For ScAl (CsCl type) I look for the biaxial strain in the (111) plane that brings the density to 2.94 g/cm³, give or take 0.01 g/cm³, using PET-OMAD-S in UPET 0.3.1. Runs are possible at 0, +1.5, +3 and +4.5 % only, so I have to work with those points.

Starting point: 0 %, giving 3.19 g/cm³. The last result is too high, and stretching a crystal usually lowers its density. I therefore chose +1.5 % as the next setting. Result: 3.11 g/cm³. Drawing a straight line through the last two results, I expect the target near +4.7 %. I run the closest setting, +4.5 %, and get 2.94 g/cm³. This is close enough to 2.94 g/cm³, and the search ends.

All runs described above are listed below in the order I made them.

\begin{tabular}{lr}
\hline
strain (\%) & density (g/cm³) \\
\hline
0 & 3.19 \\
1.5 & 3.11 \\
4.5 & 2.94 \\
\hline
\end{tabular}